A mean nearest-neighbour distance of 2.1466 Å, within 0.0200 Å, is the target. The 8 candidates are crystals of space group P3m1, and each is calculated individually with PBEsol in VASP.

The table below gives the known mean atomic mass for every candidate.

| candidate | mean atomic mass (u) |
|---|---|
| NiPd2IrSi2 | 87 |
| Si3Ge2C5 | 29 |
| Zn2Hg2P2BrCl | 89 |
| Si5GeSn2 | 56 |
| Ni2AgIr3 | 134 |
| TaWSi | 131 |
| ZrNb4CrN6 | 50 |
| Hf3Ti3C4 | 73 |

For crystals of space group P3m1, earlier results link mean atomic mass and mean nearest-neighbour distance. Those with a higher mean atomic mass mostly have a larger mean nearest-neighbour distance. This relation guides the choice.

1. The first candidate is Ni2AgIr3. Its mean nearest-neighbour distance comes out as 2.5560 Å.
2. Since the result is too high, Hf3Ti3C4 is chosen next for its lower mean atomic mass of 73 u. It yields 2.1542 Å.

This value is within the tolerance. The search thus ends after two runs with this crystal.